Which of these 10 crystals of three elements has a band gap of 0.761 eV, within 0.060 eV? We calculate the band gap one candidate at a time, using rev-vdW-DF2 in VASP 6.6.1.

The candidates and their formation energy, as found in earlier calculations, are as follows.

```
candidate  structure  formation energy (eV/atom)
Hf4Se7S         P3m1                     −1.3948
Nb2AgRu       P4/mmm                      0.0260
ZrSnS4         P-3m1                     −1.1131
Sn3SeO6          P-1                     −1.1676
VTeSe          P-6m2                     −0.4797
PtSnSe4         P2/m                     −0.3778
Ga3In5S8        P3m1                     −0.6274
Al2Ge4O11        P-1                     −2.1573
GeSnO2          Aem2                     −1.2581
ZrPbS3           R3m                     −1.1817
```

For crystals of three elements, earlier results show a trend: those with a higher formation energy mostly have a smaller band gap. The search uses this. Start: Nb2AgRu, with a band gap of 0.000 eV. Too low. We choose Ga3In5S8, with a lower formation energy of −0.6274 eV/atom. It gives 0.775 eV. That matches the target of 0.761 eV. This is the crystal sought.